# Finding the right share of Si replaced by Sn for a target density of Si3Ge3N8 (Pm)

At what share of Si replaced by Sn is the density of Si3Ge3N8 (Pm) equal to 4.998 g/cm³, within 0.080 g/cm³? We settle this with PET-OMat-S calculations in UPET. Calculations can be done at 0, 33.3, 66.7 and 100 % and at no other settings.

The first run, at 33.3 %, gives 4.740 g/cm³. This lies below the target. To see which way the value moves, we run at 0 % as well and get 4.227 g/cm³.

Wrong direction. Going to the other side, at 66.7 %, we get 5.153 g/cm³. The target of 4.998 g/cm³ lies between the results for 33.3 % and 66.7 %, but neither is within the tolerance. The closest is 66.7 %, with 5.153 g/cm³. A straight line between the two results would reach the target at about 54 %.